# Determination of the share of Ga replaced by Al required for a target lattice parameter c in Ga3InO6 (Cm)

The aim was to identify the share of Ga replaced by Al at which Ga3InO6 (Cm) has a lattice parameter c of 5.8410 Å, within 0.0060 Å. To this end, PBEsol calculations were carried out with VASP. The search is limited to the values 0, 33.3, 66.7 and 100 %, at which calculations can be performed.

A value of 5.8253 Å resulted from the initial run at 100 %. The first run was performed at an end of the range of settings and fell short of the target. The remaining candidates therefore lay on one side only, and the calculation was repeated with 66.7 %, giving 5.8429 Å.

With this value, the target is reproduced within the tolerance, and the search was terminated. Exactly 5.8410 Å would be reached at approximately 70.3 %, as estimated by interpolation between the runs.